### Finding the biaxial strain in the (10-10) plane that gives ZnCd2Te2Se (P3m1) the wanted mean nearest-neighbour distance

We looked for the biaxial strain in the (10-10) plane at which the mean nearest-neighbour distance of ZnCd2Te2Se (P3m1) comes to 2.637 Å, give or take 0.001 Å. All runs were done with PBEsol in VASP. Keep in mind that results exist only at -1.6, -0.8, 0, +0.8 and +1.6 %.

A first calculation at -1.6 % comes out at 2.629 Å. The value so far is too low. Since stretching a crystal usually moves its atoms apart, the next setting to try is 0 %, which gives 2.645 Å.

From the last two runs, a linear estimate gives roughly -0.80 %. The next run is at -0.8 %, the nearest available, and gives 2.637 Å. This lands within the tolerance around the target of 2.637 Å, so no further runs are needed.